**ScPb2SbO6 (P4/mmm): adjusting strain along [110] under uniaxial stress to reach a chosen density**

Task for ScPb2SbO6 (P4/mmm): tune the strain along [110] under uniaxial stress until the density hits 8.25 g/cm³, within 0.01 g/cm³. All runs use MACE-MPA-0 in MACE 0.3.16. We can run the calculations only at -3, -2, -1 and 0 %.

We begin with 0 %, which yields 8.13 g/cm³.

So far the value is too low, and stretching a crystal usually lowers its density. This points to -1 % as the next setting. It gives 8.17 g/cm³.

We fit a straight line to the last two runs, which hits the target near -3.0 %. The run at -3 %, closest to that, gives 8.25 g/cm³.

The result falls within the tolerance, and the search ends.

The following table collects the runs above in chronological order.

| strain (%) | density (g/cm³) |
|---|---|
| 0 | 8.13 |
| -1 | 8.17 |
| -3 | 8.25 |